The question is which of 11 crystals that contain molybdenum has a minimum direct gap of 0.888 eV, within 0.060 eV. The minimum direct gap is calculated for one candidate at a time with LDA in VASP.

The table below lists the volume per atom of each candidate, as known from earlier calculations.

| candidate | volume per atom (Å³) |
|---|---|
| WMoTe2Se2 (P-6m2) | 21.730 |
| Sr3Mo2O9 (R-3c) | 12.458 |
| Ba2CaMoO6 (I4/m) | 14.072 |
| MoTeSe (P6_3mc) | 21.597 |
| WMo2TeO12 (Imm2) | 13.446 |
| Li2HfMoO6 (R-3) | 10.324 |
| MoS2 (P6_3/mmc) | 17.019 |
| W3MoO12 (I4mm) | 13.651 |
| Mo2TeSe2S (P3m1) | 19.779 |
| WMoSeS3 (Cm) | 17.720 |
| MoSeS (P-6m2) | 18.171 |

Earlier results show that, for crystals that contain molybdenum, those with a larger volume per atom mostly have a smaller minimum direct gap. The choice of candidates follows this.

1. The first candidate, MoSeS, gives 0.966 eV.
2. Since the result is too high, I moved to a crystal with a larger volume per atom, namely Mo2TeSe2S (19.779 Å³), which gives 0.895 eV.

This crystal matches the target within tolerance, which ends the search.